Among 11 crystals that contain aluminium, I looked for one with a formation energy of -0.8473 eV/atom (within 0.0200 eV/atom), calculating candidates one by one with PET-OMat-S in UPET 0.3.1.

The table below gives the mean nearest-neighbour distance of the candidates, taken from earlier calculations.

| candidate | structure | mean nearest-neighbour distance (Å) |
|---|---|---|
| Al2PN | Pmc2_1 | 2.038 |
| Al3Ga3Sb5P | P3m1 | 2.613 |
| GaAlN2 | R-3m | 2.069 |
| YAlGa2N4 | C2/m | 2.083 |
| NbAlRhW | P4mm | 2.697 |
| AlIn3Bi2As2 | Cm | 2.669 |
| TiTaAl2Co4 | P4/mmm | 2.513 |
| Al2In2SbAs3 | Pm | 2.553 |
| La2Al3Pb | Pmm2 | 2.841 |
| Ti2AlBi | Pmma | 2.870 |
| Al4InSb2As3 | R3m | 2.564 |

For crystals that contain aluminium, previous results indicate that the mean nearest-neighbour distance and the formation energy tend to rise together: where the mean nearest-neighbour distance is larger, the formation energy is mostly higher as well. This informs the order of candidates.

For the first candidate, AlIn3Bi2As2, the formation energy comes out as -0.0969 eV/atom.

That is too high, so the next candidate should have a smaller mean nearest-neighbour distance: GaAlN2, at 2.069 Å. It gave -0.6375 eV/atom.

The value is too high. Moving to a smaller mean nearest-neighbour distance, the next candidate was Al2PN, with 2.038 Å, and it gave -0.8576 eV/atom.

The result agrees with -0.8473 eV/atom, which identifies this crystal as the one sought.